# Effect of share of Y replaced by Lu on the mean nearest-neighbour distance of Y3AlN (Pm-3m)

To find the share of Y replaced by Lu that gives Y3AlN (Pm-3m) a mean nearest-neighbour distance of 2.481 Å (within 0.002 Å), we ran a series of PBEsol calculations in GPAW 26.7.0. For this question, the choice is limited to 0, 33.3, 66.7, 83.3 and 100 %, since those are the only settings at which runs are possible.

A first calculation at 33.3 % returns 2.521 Å. That is too high, and a single run does not tell us which way to move. A second run at 0 % gives 2.556 Å. From a linear estimate through the last two points, the target should be reached at roughly 71 %. Running at the nearest setting, 66.7 %, gives 2.498 Å. Fitting a straight line to the last two runs gives about 86 %. The nearest available setting, 83.3 %, yields 2.485 Å. The direction was right, but the step was too short. The next run, further on at 100 %, gives 2.480 Å. That meets the target within the tolerance, which ends the search after five runs.